This search aims to find which of 11 crystals that contain bromine reaches a band gap of 4.412 eV, to within 0.200 eV. The calculations use B3LYP in VASP 6.6.1, one crystal after another. The crystal structures used here had previously been brought to equilibrium with PBEsol.

Each candidate comes with a known mean atomic mass, collected in the table below.

```
candidate   structure  mean atomic mass (u)
Cs2NaBiBr6      Fm-3m                    98
CaBr2            Pnnm                    67
Tl2SiI5Br        I4mm                   128
RbPbI2Br       P4/mmm                   125
RbPbI2Br         Pmmm                   125
Li2IBr            R3m                    55
RbLiBrCl          R3m                    52
K2SiI5Br         I4mm                    91
RbLiIBr           R3m                    75
Ag2IBr            R3m                   106
Cs2IBr         P4/mmm                   118
```

In earlier calculations on crystals that contain bromine, a higher mean atomic mass has mostly been accompanied by a smaller band gap, which gives the search a sensible direction.

First in line is RbPbI2Br (P4/mmm), with a calculated band gap of 2.380 eV.

That is too low, so the next candidate should have a lower mean atomic mass: Cs2NaBiBr6, with 98 u. It gives 4.312 eV.

This is within the tolerance of the target value, so this crystal is the answer.